At which thickness of a film with (11-20) faces does the work function of TiMoN2 (P-6m2) come to 4.083 eV, within 0.007 eV? Calculations with PBEsol in VASP 6.6.1 answer this. You may choose from 4.3, 5.7, 7.1 and 8.5 Å, and no other settings are possible.

The first run, at 8.5 Å, gives 4.097 eV. Since the starting setting was an extreme one and its result came out too high, the search can only move in one direction. Trying 7.1 Å gives 4.079 eV. The target of 4.083 eV is now met within the tolerance, and the search is complete.